Among 13 crystals of space group I-42d, which reaches a volume per atom of 23.1 Å³ to within 0.7 Å³? Calculations with MACE at the MACE-MPA-0+D3(BJ) level, one crystal at a time, decide it. The mean atomic mass is already known for all candidates:

```
candidate  mean atomic mass (u)
ZnSnP2                    61.51
LiInTe2                   94.24
InAlN2                    42.45
AlAgTe2                   97.51
CuInS2                    60.62
LiGaSe2                   58.65
SnO2                      50.24
AlCuS2                    38.66
Zn2SiO4                   31.83
CO2                       14.67
NaAlSe2                   51.98
GeO2                      34.88
SiO2                      20.03
```

The choice is guided by earlier results for crystals of space group I-42d: where the mean atomic mass is higher, the volume per atom is mostly larger.

First up is CuInS2: 21.1 Å³. Below the target, hence ZnSnP2 next, whose mean atomic mass of 61.51 u is higher. Result: 22.6 Å³. That matches 23.1 Å³ within tolerance, and this crystal is the one looked for, found after two runs.